**The volume per atom across crystals that contain tin: a search for one value**

Which of 12 crystals that contain tin has a volume per atom of 19.3 Å³, within 0.4 Å³? We calculate the volume per atom with r2SCAN+D3(BJ)-ATM in the unnamed plane-wave code, one candidate at a time. We already know the mean atomic mass of every candidate, as the table shows.

```
candidate,structure,mean atomic mass (u)
Sn2CO6,C222,38.4
HfSiGeSnO8,Imm2,43.8
ZrSn3S8,R-3m,58.7
SnO2,I4_1/amd,50.2
MgSnO2,Imma,43.8
CdCu3SiSnO8,R3m,41.3
HfZn2SnO6,R3,52.4
Si3SnO8,Immm,27.6
Mo3SnS8,Imm2,55.3
Si2GeSnO8,Pm,31.3
TiSnO4,I4_1md,38.4
Ge3Sn3N8,R-3m,49.0
```

Earlier results on crystals that contain tin point to a trend: where the mean atomic mass is higher, the volume per atom is mostly larger. This trend guides the choice.

For Si3SnO8, our first candidate, the volume per atom is 8.8 Å³. Since the value lies below the target, we move to a higher mean atomic mass and take SnO2, at 50.2 u. It yields 13.5 Å³. The result falls short, so we pick ZrSn3S8, whose mean atomic mass is higher at 58.7 u. We obtain 23.4 Å³. We fit a straight line to the last two results and read off a mean atomic mass of about 55.2 u. Next is Mo3SnS8, whose mean atomic mass of 55.3 u is closest. It gives 19.4 Å³. This crystal meets the requirement, and we end the search.